Searching among crystals that contain lithium for a target volume per atom

The question in this section is which of 14 crystals that contain lithium has a volume per atom of 18.67 Å³, to within 0.50 Å³. The volume per atom was calculated one candidate at a time with MACE-MPA-0 in MACE.

The mean atomic mass was already available for all the candidates and is listed below.

```
candidate      structure  mean atomic mass (u)
LiIn2Sn          Heusler                  88.8
LiSnH3              P4mm                  25.7
LiLaO2              R-3m                  44.5
LiZnSb            P4/nmm                  64.7
Li4Mg2SiGeO8          Pm                  19.1
Li6PtPb2           P-62m                  72.3
LiNi2Sn          Heusler                  60.8
LiTaNbAgO6            R3                  48.5
Li2ICl              R-3m                  44.1
LiPtF6               R-3                  39.5
Li2MgHg           P4/mmm                  59.7
Li4ZrTiSi2O10       P4mm                  21.3
BaCaLi2H6          Fm-3m                  19.7
Li2BiSbO6             R3                  44.1
```

Among crystals that contain lithium, previous results show that the volume per atom is mostly larger where the mean atomic mass is higher, so the choice was guided by the mean atomic mass.

For the first candidate, LiZnSb, the volume per atom is 20.96 Å³.

As this is too high, a crystal with a lower mean atomic mass was needed, and Li2MgHg, at 59.7 u, gives 18.72 Å³.

Since this is within the tolerance, the search ended here with the crystal that was being looked for, having needed two runs.